This entry searches 9 crystals of three elements for one with a mean nearest-neighbour distance of 1.85 Å, allowing 0.03 Å. I calculate candidates in turn with r2SCAN, using VASP. The following table gives the known mean atomic mass for every candidate.

```
candidate	structure	mean atomic mass (u)
V2AsC	P6_3/mmc	47.2
KBaI3	R-3	111.4
Al3InO6	Pm	29.2
NaInS2	R-3m	50.5
La2NiO4	I4/mmm	57.2
Al2CuRh	P4/mmm	55.1
Ge4SeS3	C2/m	58.2
PdPtSi2	Pmn2_1	89.4
Si7SnC8	R3m	25.7
```

Among crystals of three elements, the mean atomic mass and the mean nearest-neighbour distance have mostly risen together in earlier results: where the mean atomic mass is higher, the mean nearest-neighbour distance is usually larger. The search uses this as a guide.

The first candidate is NaInS2, and its mean nearest-neighbour distance comes out as 2.70 Å. Above target. The next choice is Al3InO6, with a lower mean atomic mass of 29.2 u, giving 1.83 Å. That matches the target of 1.85 Å, and the search stops after two runs.